The target is a volume per atom of 10.8 Å³, within 0.1 Å³. There are 15 crystals that contain scandium to choose from. Candidates are calculated one by one, using rigid-ion Morse in LAMMPS.

The table lists the mean atomic mass of each candidate. These values are already known.

<table>
<tr><th>candidate</th><th>structure</th><th>mean atomic mass (u)</th></tr>
<tr><td>ScAlO3</td><td>cubic perovskite</td><td>24</td></tr>
<tr><td>Sc2O3</td><td>R3m</td><td>28</td></tr>
<tr><td>GdScO3</td><td>Pnma</td><td>50</td></tr>
<tr><td>Sc2O3</td><td>R-3c</td><td>28</td></tr>
<tr><td>Sc2ZnO4</td><td>spinel</td><td>31</td></tr>
<tr><td>Mg2Sc3AlO8</td><td>R-3m</td><td>24</td></tr>
<tr><td>ScAl3O6</td><td>Cm</td><td>22</td></tr>
<tr><td>BaSc2SnO6</td><td>R32</td><td>44</td></tr>
<tr><td>ScAlO3</td><td>R3c</td><td>24</td></tr>
<tr><td>Sc2ZnSiO6</td><td>P-6m2</td><td>28</td></tr>
<tr><td>Sc2O3</td><td>Pna2_1</td><td>28</td></tr>
<tr><td>ScAlMgO4</td><td>R3m</td><td>23</td></tr>
<tr><td>Sc2SnO5</td><td>Cmcm</td><td>36</td></tr>
<tr><td>MgSc2ZnAl2O8</td><td>Imm2</td><td>26</td></tr>
<tr><td>Sc2O3</td><td>P-3m1</td><td>28</td></tr>
</table>

Earlier results cover crystals that contain scandium. In them, the volume per atom is mostly larger where the mean atomic mass is higher. This helps decide which candidate to try. Start with ScAlO3 (R3c). The calculation gives 10.0 Å³. Too low. The next candidate needs a higher mean atomic mass. That is Sc2O3 (R3m), at 28 u. Its result is 12.7 Å³. This lies above the target. A lower mean atomic mass should help. MgSc2ZnAl2O8 is taken next, with a mean atomic mass of 26 u. The result is 10.7 Å³. The search ends here. This crystal is the one sought.